**How the strain along [100] under uniaxial stress changes the density of Mn2Ni5Pt (Cmmm)**

We want the density of Mn2Ni5Pt (Cmmm) to equal 10.84 g/cm³, within 0.01 g/cm³. The setting we vary is the strain along [100] under uniaxial stress. Each run is a PBEsol calculation in VASP 6.6.1. Keep in mind that only a few settings are available. They are -1, 0, +1 and +2 %.

At -1 %, the first calculation yields 10.87 g/cm³. The current value is too high. Here the physics helps, since stretching a crystal usually lowers its density. The next setting is therefore +1 %. It gives 10.81 g/cm³.

From the last two runs, a linear estimate gives about 0.0 %. The nearest available setting is 0 %. It yields 10.84 g/cm³. We have hit the target within the tolerance. The search is over.